Out of 14 crystals that contain aluminium, we want the one with a formation energy of -3.14 eV/atom, within 0.10 eV/atom. Candidates are calculated in turn with revPBE, using SIESTA 5.4.2. We already have the mean nearest-neighbour distance for all candidates from earlier calculations. Here they are.

| candidate | structure | mean nearest-neighbour distance (Å) |
|---|---|---|
| GaAlN2 | R-3m | 2.086 |
| AlGa5Sb6 | Cm | 2.720 |
| YAlN2 | P3m1 | 2.003 |
| Al3SbAs2 | Imm2 | 2.540 |
| YAlO3 | P6_3/mmc | 1.958 |
| ScAlIn2O4 | P-3m1 | 2.120 |
| HfAl2Co3 | P6/mmm | 2.472 |
| Al8Cu2PtRu | C2 | 2.572 |
| TiAlCoCu | Pmmm | 2.549 |
| LuAlO3 | P6_3/mmc | 1.955 |
| LiAl | P4/mmm | 2.759 |
| AlCu2Ru | F-43m | 2.580 |
| AlGaO3 | R32 | 1.928 |
| AlIn3N4 | P-43m | 2.043 |

The choice follows a trend seen for crystals that contain aluminium. Earlier results show that a larger mean nearest-neighbour distance mostly comes with a higher formation energy. We start with AlGa5Sb6: -0.19 eV/atom. Too high. We move to a smaller mean nearest-neighbour distance and take LuAlO3, with 1.955 Å, which gives -3.10 eV/atom. That is close enough to -3.14 eV/atom. This crystal is the answer, and the search took two runs.